## Search over pressure for a target volume per atom of ZnS (P6_3mc)

Runs with PET-MAD-S 1.6 in UPET were carried out on ZnS (P6_3mc) to find the pressure that gives a volume per atom of 18.597 Å³, within 0.050 Å³. Calculations can be carried out only at the following settings: 0, 1.5, 3 and 4.5 GPa.

A first run was made at 1.5 GPa, giving 19.216 Å³. It is known that pressure lowers the volume per atom. As the current value is too high, 3 GPa is chosen for the next run, and a value of 18.878 Å³ is obtained. According to a straight line through the last two points, the target lies at about 4.2 GPa. A run at the nearest setting, 4.5 GPa, yielded 18.569 Å³. The value is accepted, since it falls within the tolerance of the target. The search ends after three runs.